Search over pressure for the mean nearest-neighbour distance of GeSn (zinc blende)

Search over pressure for GeSn (zinc blende). Goal: mean nearest-neighbour distance = 2.62 Å within 0.01 Å. Runs: PBE, the unnamed code. Runs are available only at 0, 1.5, 3, 4.5 and 6 GPa.

At 0 GPa: 2.69 Å. Value so far is too high. Since pressure usually brings the atoms closer together, the next setting is 1.5 GPa, which gives 2.66 Å. Estimate by straight line: 3.5 GPa. Next run at 3 GPa: 2.64 Å. From a linear fit to the last two runs, target near 4.5 GPa. Closest setting 4.5 GPa gives 2.62 Å. That meets the tolerance. No further runs needed.

For reference, the runs in the order performed:

| pressure (GPa) | mean nearest-neighbour distance (Å) |
|---|---|
| 0 | 2.69 |
| 1.5 | 2.66 |
| 3 | 2.64 |
| 4.5 | 2.62 |